Search among crystals that contain chlorine for a target volume per atom

Using PBEsol in VASP, calculate the volume per atom of 10 crystals that contain chlorine one by one until one comes to 25.449 Å³ within 0.400 Å³. Candidates with their known mean atomic mass:

| candidate | structure | mean atomic mass (u) |
|---|---|---|
| Cs2TlBiCl6 | Fm-3m | 89 |
| LaYCl6 | P-6 | 55 |
| Ag6ICl5 | Cmmm | 79 |
| Na5LiBr2Cl4 | C2 | 35 |
| Li6ICl5 | Cmmm | 29 |
| MgZnAsCl | P3m1 | 50 |
| Cd2AsCl | P3m1 | 84 |
| KAgCl2 | Cm | 54 |
| Na3LiCl4 | Pm-3m | 27 |
| CsRbLiInCl6 | R3m | 55 |

Past results for crystals that contain chlorine: where the mean atomic mass is higher, the volume per atom is mostly larger too. Choosing candidates on that basis. For CsRbLiInCl6, taken first, the calculated volume per atom is 26.788 Å³. The value is too high, so the next pick has a lower mean atomic mass. MgZnAsCl, with 50 u, gives 25.522 Å³. Match found: this is the crystal that was looked for. Search closed.